For ZrHfCO (R3m), we want to find the thickness of a film with (11-20) faces at which the work function comes to 3.005 eV, within 0.020 eV. We answer this with calculations using r2SCAN in the unnamed plane-wave code. The atomic positions and cell shapes come from an earlier relaxation with PBEsol. Only the following settings are open to us for calculations: 4.9, 6.5, 8.1 and 9.7 Å. Any answer must come from one of these.

The first run, at 4.9 Å, gives 3.442 eV. With 8.1 Å, the next run gives 3.215 eV. We chose this setting because the first run, made at one end of the range, gave a value that was too high, which leaves only the settings on one side. The last step went the right way but not far enough, so the next run is at 9.7 Å, further on. It gives 3.015 eV. That result lies within the tolerance, and we can stop here. The search took three runs.